Here is the search for a volume per atom of 11.1 Å³, within 0.5 Å³, among 9 crystals that contain tin. Each candidate was calculated in turn with PET-OMAD-S in UPET. The mean atomic mass was already known for every candidate, as listed below.

```
candidate   structure  mean atomic mass (u)
HfSi2SnO8          P2                  40.1
Zn4SnTe4Se        R3m                  97.0
Si3Ge2SnC2         Pm                  46.5
Si3SnO8          C2/m                  27.6
GeSnPCl           R3m                  64.4
TiSn3O8         I-42m                  44.3
Li2AuSn         F-43m                  82.4
Ni3Cu3Sn2          Pm                  75.5
SnSb             Pmma                 120.2
```

The guide here was a trend from earlier results for crystals that contain tin, in which a higher mean atomic mass mostly comes with a larger volume per atom.

The first candidate was GeSnPCl, and its volume per atom came out as 22.7 Å³. Since the result was too high, I moved to a crystal with a lower mean atomic mass, Si3SnO8 (27.6 u), and got 8.8 Å³. A straight line through the last two results puts the target at a mean atomic mass of about 33.7 u. Of the candidates left, HfSi2SnO8 comes nearest (40.1 u), and it gave 11.0 Å³. This one fits, and the search ended after three runs.